At what pressure does Ba2ZrTiO6 (P4/mmm) reach a minimum direct gap of 2.38 eV, within 0.01 eV? I worked it out with PBEsol calculations in ABINIT 10.8.3. I can only run the calculations at 0, 4, 8, 12 and 16 GPa, so the answer has to come from one of those settings.

First I tried 8 GPa. That gives 2.47 eV. That is too high, and one run doesn't tell me which way to go, so I made a second run at 16 GPa. It gives 2.50 eV.

That moves the value the wrong way, so I went to 4 GPa instead. The result is 2.43 eV. Linearly, the last two runs point to about −4.6 GPa. I used 0 GPa, the nearest available setting, which comes out at 2.38 eV. Since this is within the tolerance, I ended the search here.